PBE calculations with Quantum ESPRESSO locate the pressure giving SrCaTi2O6 (P4/mmm) a lattice parameter c of 7.72 Å (tolerance 0.01 Å). The accessible settings are restricted to 0, 2.5, 5 and 7.5 GPa.

At 0 GPa, the result is 7.82 Å.

The current value is too high, and pressure usually shortens the lattice parameters. The search therefore moves to 2.5 GPa, with 7.78 Å.

Continuing beyond the last setting to 5 GPa gives 7.75 Å.

From a straight line through the last two points, the target lies near 7.5 GPa. The run at 7.5 GPa, closest to it, yields 7.72 Å.

The result lies within tolerance, so the search stops after four runs.